Which of 13 crystals that contain lanthanum has a maximum zone-centre phonon frequency without LO shift of 762.9 cm⁻¹, within 20.0 cm⁻¹? To answer this, the candidates are calculated one at a time with PET-OMat-S in UPET 0.3.1. Earlier calculations give the volume per atom for every candidate. They are listed below.

```
candidate,volume per atom (Å³)
La2SnPbS6 (P2_1/c),25.8
La2AlBiO6 (I4/m),13.9
La2MnAlSe6 (Fm-3m),23.9
LaYS3 (P3m1),25.2
LaCoCuSi2 (I-4m2),16.6
La2Ge (P6_3/mmc),28.4
KLaHf2O6 (Pmm2),14.1
Li2La2GaSi2 (Cmc2_1),21.7
Li6LaSc (R-3m),22.9
LaGa3Pd2 (P6/mmm),18.8
LaB2 (I4/mmm),19.1
LaYSc2O6 (I-42m),13.0
LaTaP2Cl2 (R-3m),23.2
```

Among crystals that contain lanthanum, the volume per atom and the maximum zone-centre phonon frequency without LO shift mostly move in opposite directions. So a larger volume per atom points to a lower maximum zone-centre phonon frequency without LO shift. This guides the next choice.

1. LaYS3 is the first candidate. Its maximum zone-centre phonon frequency without LO shift is 278.8 cm⁻¹.
2. This falls short of the target. The next crystal, LaCoCuSi2, has a smaller volume per atom of 16.6 Å³. Its result is 332.3 cm⁻¹.
3. Since this is too low, LaYSc2O6 is chosen next. Its volume per atom, 13.0 Å³, is smaller. It gives 754.5 cm⁻¹.

The value is close enough to 762.9 cm⁻¹. This crystal is therefore the answer.